For Si2SnO6 (C2), the biaxial strain in the (010) plane was varied to bring the density to 3.29 g/cm³, within 0.01 g/cm³. Each run was a PBE calculation in VASP 6.6.1. Calculations could be done only for the settings -2.4, -1.2, 0, +1.2 and +2.4 %, and no values between or beyond these were available.

The search began at 0 %, with a result of 3.36 g/cm³. At this point the value was too high. From physics, stretching a crystal usually lowers its density. Following this, +1.2 % was run next and gave 3.29 g/cm³. The result was within the tolerance, and the search ended here after two runs.